Pressure and the density of ScGaN2 (P4/mmm)

The aim is to find the pressure at which ScGaN2 (P4/mmm) has a density of 5.790 g/cm³ within 0.020 g/cm³, using PBE calculations in CP2K. Runs are available only at 0, 3, 6 and 12 GPa.

The search starts at 0 GPa, where the value is 5.466 g/cm³. The current value is too low, and pressure raises the density. This points to 3 GPa as the next setting. It gives 5.549 g/cm³.

A linear estimate from the last two runs puts the target near 11.7 GPa. The closest setting available is 12 GPa, and it yields 5.782 g/cm³. The search is complete after three runs, since this value is within the tolerance.